For ZrHfTi2O8 (P422), the strain along [110] under uniaxial stress that gives a mean nearest-neighbour distance of 1.940 Å, within 0.001 Å, is sought with MACE-MPA-0 calculations in MACE. Runs can be made at -4.5, -3, -1.5 and 0 % and at no other settings.

The search starts at −4.5 % and gets 1.930 Å. Because stretching a crystal usually moves its atoms apart, a value that is too low points to −3 %. That setting gives 1.932 Å. The last step went the right way but not far enough. At −1.5 %, further on, the result is 1.936 Å. On a straight line through the last two points, the target lies at about 0.0 %. A run at the nearest setting, 0 %, gives 1.940 Å. This is within tolerance of the target, 1.940 Å, and the search ends after four runs.